At which pressure does the lattice parameter c of AlBP2 (C2/m) hit 7.2510 Å, within 0.0100 Å? We find out by running optB88-vdW calculations in CP2K. The choice is restricted to the settings we can actually run, which are 0, 2, 4 and 8 GPa.

First up is 0 GPa, giving 7.3402 Å. So far the result is too high. We know that pressure usually shortens the lattice parameters, so that points to 2 GPa as the next setting. It gives 7.2521 Å. That result is within the tolerance, which wraps up the search after two runs.